**Search among films with (010) faces for a given ionisation energy**

Which of 11 films with (010) faces has an ionisation energy of 9.31 eV within 0.20 eV? Ionisation energy is calculated one candidate at a time with HSE06@PBE in GPAW. Prior structure relaxation: PBEsol. From previous calculations, the candidates have the following band gaps:

| candidate | crystal structure | film | band gap (eV) |
|---|---|---|---|
| TeO2(010) | P2_12_12_1 | 7.4 Å | 4.4 |
| SnSiO4(010) | P2_1/c | 9.1 Å | 3.7 |
| Al3Ga2As2P3(010) | Cm | 7.8 Å | 1.9 |
| Si2Sn(010) | Imm2 | 18.4 Å, H-capped | 1.0 |
| SiGeO4(010) | Pmn2_1 | 8.7 Å | 5.1 |
| ZrSiN2F2(010) | – | 7 Å, F at the surface | 4.1 |
| CsRbSiI5Br(010) | Imm2 | 7.9 Å | 1.5 |
| YTlBr4(010) | Cmmm | 20.9 Å | 4.1 |
| SrF2(010) | Pnma | 5.7 Å | 8.1 |
| RbHfAgTe3(010) | P2_1/m | 8.3 Å | 1.9 |
| Li2TaNbO6(010) | Amm2 | 6.6 Å | 6.0 |

Among films with (010) faces, those with a larger band gap have mostly had a higher ionisation energy in earlier results, which guides the search.

Starting with YTlBr4(010): ionisation energy 7.05 eV.

Since the target is undershot, the next candidate is Li2TaNbO6(010), whose band gap is larger at 6.0 eV, and it returns 9.03 eV.

Since the result falls short, the next pick has a larger band gap: SrF2(010) at 8.1 eV, yielding 9.17 eV.

This crystal is the one looked for, and the search ends here.